## Determination of the share of O replaced by F at which Sc3PO7 (R3m) attains a specified maximum gap near the Fermi level

At what share of O replaced by F does the maximum gap near the Fermi level of Sc3PO7 (R3m) reach 4.640 eV, within 0.020 eV? Calculations with PBE in CP2K are used to answer this. Before these calculations, the structures were relaxed with PBEsol. The available runs are limited to the settings 0, 3.57, 7.14 and 14.29 %.

A first run at 7.14 % gives 4.065 eV. This is too low, and a single run cannot show which way to move, so a second run is made at 0 %. It gives 4.697 eV.

With the target between the values for 0 % and 7.14 %, the next calculation is made at 3.57 %, yielding 4.649 eV. That result lies within the tolerance, and the search is complete. Interpolated between the calculated points, a value of exactly 4.640 eV lies at about 3.63 %.